Goal: a strain normal to the plane of -0.563 % for AlGa2P3 (P3m1), within 0.060 %, by tuning the biaxial strain in the (11-20) plane. Calculations: GFN1-xTB in tblite 0.8.0. Runs are possible at -1, -0.5, +0.5 and +1 % and at no other setting.

At +0.5 % the result is -0.308 %. The current value is too high, and a crystal that is stretched in a plane usually gets thinner across it. That points me to +1 %, which came out at -0.599 %. This is within tolerance, so the search ends after two runs.